Task: among 11 crystals that contain thallium, find one with a mean nearest-neighbour distance of 2.293 Å, within 0.050 Å. Each candidate is calculated in turn with LAK in VASP 6.6.1.

Each candidate's mean atomic mass is known in advance. It is given below.

| candidate | structure | mean atomic mass (u) |
|---|---|---|
| Ti3TlN | Pm-3m | 72 |
| ZnTlAsSe | R3m | 106 |
| TlHO2 | Pa-3 | 59 |
| Ti6AlTlN2 | Fm-3m | 55 |
| TlSbO3 | R-3 | 75 |
| TlHgBr3 | cubic perovskite | 129 |
| TaTlO3 | Fd-3m | 87 |
| LiMg2Tl | Heusler | 65 |
| Sc3TlB | Pm-3m | 70 |
| Tl3BrCl2 | P-6m2 | 127 |
| TlPbI3 | Cmcm | 158 |

For crystals that contain thallium, those with a higher mean atomic mass mostly have a larger mean nearest-neighbour distance. This guides the choice.

First candidate: Tl3BrCl2. Result: 3.291 Å.

This is too high, so we need a lower mean atomic mass. LiMg2Tl has 65 u. Its result is 3.020 Å.

The value is too high. A lower mean atomic mass should help, so we try Ti6AlTlN2 (55 u). It gives 2.272 Å.

So this is the crystal we wanted. It meets 2.293 Å.